At which strain along [100] under uniaxial stress does the volume per atom of SiGe5Sn2 (Pm) reach 25.39 Å³, within 0.03 Å³? We answer this with PBEsol calculations in GPAW 26.7.0. Only the settings 0, +1.5, +3 and +4.5 % are available for runs.

We start at 0 % and obtain 25.19 Å³.

The value so far is too low. Since stretching a crystal usually gives it more volume, the search moves to +3 %, which gives 25.60 Å³.

A straight line through the last two runs reaches the target at about +1.5 %. The nearest available setting is +1.5 %, which gives 25.40 Å³.

This value falls within the tolerance, and the search concludes.

All runs described above appear in the table below, in the order in which they ran.

```
strain (%)  volume per atom (Å³)
0                          25.19
3                          25.60
1.5                        25.40
```